Using VASP 6.6.1 with PBE+D3(BJ), runs at several values of the biaxial strain in the (0001) plane are made until the density of Zr2Hf2Se5S3 (P3m1) is within 0.01 g/cm³ of 5.93 g/cm³. Runs are available only at the following settings: 0, +1, +2 and +3 %.

A first run at 0 % yields 6.12 g/cm³. At this point the value is too high. We know that stretching a crystal usually lowers its density. Following that, the next choice is +1 %, and the result is 6.03 g/cm³. From a straight line through the two latest results, the target should be reached at roughly +2.1 %. At +2 %, the nearest setting available, the result is 5.93 g/cm³. That falls within the tolerance, which completes the search in three runs.